# On the biaxial strain in the (001) plane required for a chosen volume per atom in InWO4 (Cmmm)

The task is to determine the biaxial strain in the (001) plane that brings the volume per atom of InWO4 (Cmmm) to 12.173 Å³ ± 0.020 Å³, by calculations with r2SCAN in the unnamed code. The accessible settings are limited to 0, +1, +2 and +3 %.

The search begins at +3 %, which gives 12.437 Å³.

The current result is too high, and stretching a crystal usually gives it more volume. This points to +1 % as the next setting. The run there gives 12.162 Å³.

With the target at 12.173 Å³, the result falls within the tolerance. The search therefore stops.

For exactly 12.173 Å³, interpolation between the runs suggests a setting of about +1.08 %.